## Screening crystals that contain osmium for a set transverse speed of sound

Using r2SCAN in the unnamed code, we calculate the transverse speed of sound of 9 crystals that contain osmium, one at a time, until we find one at 3.5 km/s within 0.1 km/s.

The table below gives the volume per atom for each candidate, taken from earlier calculations.

```
candidate    structure  volume per atom (Å³)
Ba2AlOsS6        Fm-3m                  21.6
OsS2              Pa-3                  14.9
Ba2InOsO6        Fm-3m                  14.0
OsTeSe          Pmn2_1                  20.9
ThOs2Ge2        I4/mmm                  18.4
ThOs2      cubic Laves                  19.0
OsPb             P2_13                  19.1
Al2RhOs        Heusler                  13.3
OsAs2             Pnnm                  17.1
```

Earlier results for crystals that contain osmium show that those with a larger volume per atom mostly have a lower transverse speed of sound. We use this to guide the choice among the candidates.

The first candidate is Ba2AlOsS6, and its transverse speed of sound comes out at 2.6 km/s. That is too low, so next we take a crystal with a smaller volume per atom: ThOs2Ge2, whose volume per atom is 18.4 Å³. It gives 2.5 km/s. ThOs2Ge2 did not behave as the rule of thumb suggested: its result moved away from the target. So the volume per atom is not the whole story, and we keep searching. We are too low, which points to a crystal with a smaller volume per atom. With 14.9 Å³, OsS2 fits, and it gives 4.0 km/s. We are too high, which points to a crystal with a larger volume per atom. With 17.1 Å³, OsAs2 fits, and it gives 3.5 km/s. This is the crystal we were looking for.